Searching crystals of four elements for a target minimum direct gap

Among 16 crystals of four elements, one is sought whose minimum direct gap is 1.896 eV within 0.080 eV. Calculations with LDA in CP2K are run on one candidate after another. We have the volume per atom for all candidates from earlier calculations. They are listed here.

| candidate | structure | volume per atom (Å³) |
|---|---|---|
| Hg2Pb2Te3Se | Pm | 31.9 |
| AlCuI3Br | Cm | 28.5 |
| Al4SbAs2P | P3m1 | 23.1 |
| Cs2TiAg2Te4 | P4_2/mcm | 33.3 |
| Al3BAs2P2 | Pmm2 | 18.7 |
| ScGaB2N4 | Amm2 | 8.8 |
| Mg2ZnC3N6 | C2/m | 10.5 |
| Cs2HgSnTe4 | I-42m | 36.7 |
| Sc2Al2GaP5 | Imm2 | 21.6 |
| ScGa2InO6 | P-3m1 | 11.1 |
| Sc2AlInN4 | P-4m2 | 13.2 |
| YSc2In2N5 | R3m | 12.1 |
| AlIn2Sb2P | I-4m2 | 28.8 |
| AlGaInP3 | P3m1 | 21.5 |
| YScIn2N4 | Cm | 12.4 |
| Al3GaSb2As2 | Cmm2 | 25.2 |

We can use a trend seen before in crystals of four elements: a larger volume per atom mostly comes with a smaller minimum direct gap. It points to the next candidate.

1. We start with AlIn2Sb2P and get 0.250 eV.
2. That is too low, so next is a crystal with a smaller volume per atom. This is Mg2ZnC3N6, at 10.5 Å³, and it gives 3.129 eV.
3. By a linear estimate, the target needs a volume per atom of about 18.3 Å³. Among the remaining crystals, Al3BAs2P2 is closest at 18.7 Å³. Its result is 0.578 eV.
4. Drawing a straight line through the last two results, the target should lie near a volume per atom of 14.5 Å³. The closest remaining candidate is Sc2AlInN4 (13.2 Å³), which gave 1.884 eV.

This crystal meets the target, and we stop.